**How the biaxial strain in the (0001) plane must be set to reach the wanted density in WN (WC type)**

Problem: at which biaxial strain in the (0001) plane does the density of WN (WC type) reach 16.27 g/cm³, to within 0.02 g/cm³? This is answered by calculations with PBEsol in VASP. We may carry out runs at -2.25, -1.5, -0.75 and 0 % and at no intermediate or additional settings.

A first calculation at -0.75 % yields 16.40 g/cm³. The value so far is too high. Since stretching a crystal usually lowers its density, the next setting to try is 0 %, which gives 16.26 g/cm³. That is close enough to the target, so we stop here. Interpolation between the runs puts the exact value of 16.27 g/cm³ at about -0.054 %.